We seek the strain along [100] under uniaxial stress at which Ni2AsBr (P-4m2) has a volume per atom of 18.061 Å³ (tolerance 0.020 Å³). The volume per atom is calculated with PBEsol, using the unnamed plane-wave code. Restrict the search to 0, +1.2, +2.4 and +3.6 %, since these are the only settings at which runs can be carried out.

The first run, at 0 %, gives 17.833 Å³. So far the result is too low, and stretching a crystal usually gives it more volume. This points to +2.4 %, where we obtain 18.066 Å³.

The result agrees with the target of 18.061 Å³ within the tolerance, so no further runs are needed. By interpolation, the setting for exactly 18.061 Å³ is about +2.35 %.